The target is a minimum direct gap of 1.173 eV for Cd3TeSeS (Imm2), within 0.030 eV. The setting to vary is the thickness of a film with (010) faces. Each run uses PBE in VASP 6.6.1. The available settings are 4.4, 6.6, 8.9 and 11.1 Å, and no others.

Start at 6.6 Å. The result is 1.221 eV.

This is too high. One run does not show which way to go. So a second run is made at 8.9 Å. It gives 1.153 eV. The value lies within the tolerance, so we stop.